The goal is to find, among 13 crystals of space group P2/m, one with a maximum instantaneous d-shell moment of 1.32 μB to within 0.06 μB. We compute the maximum instantaneous d-shell moment candidate by candidate, using PBEsol+DMFT in w2dynamics. Just so it's clear where the structures come from, they had been relaxed with PBEsol beforehand, not with the method used for these values. The calculations assume a paramagnet at 600 K. So we start from what earlier calculations give for the maximum lasting d-shell moment of each candidate:

```
candidate	max. lasting moment of a d shell (μB)
Co3Ni4Cu	1.133
Co3Cu5	1.054
Co3Ni2Cu3	1.230
FeNiPd2	2.841
Al7Co3Ni2Pt2	0.384
Co3Ni4Pt	1.118
Al4Co3Ni2Ru3	0.408
Co3Ni5	1.089
FeCo2Ni	1.980
Mn2FeNi	1.456
Ti2NbCo4Ag	0.429
AlCo3Ni4	0.869
FeNiPt2	2.740
```

Going by earlier results for crystals of space group P2/m, those whose maximum lasting d-shell moment is larger mostly have a maximum instantaneous d-shell moment that is larger. That steers the next pick.

First up is Co3Ni2Cu3, at 1.71 μB. That is too high, so a crystal with a smaller maximum lasting d-shell moment comes next: AlCo3Ni4, with a maximum lasting d-shell moment of 0.869 μB. It gives 1.60 μB. The value is too high. A crystal with a smaller maximum lasting d-shell moment is taken next, Ti2NbCo4Ag (0.429 μB), and gives 1.75 μB. So Ti2NbCo4Ag is a step the wrong way, which tells us there's more to this than the maximum lasting d-shell moment. With the result too high, the search turns to a smaller maximum lasting d-shell moment. Al7Co3Ni2Pt2, with 0.384 μB, gives 1.35 μB. That matches 1.32 μB, so the search ends here after four runs.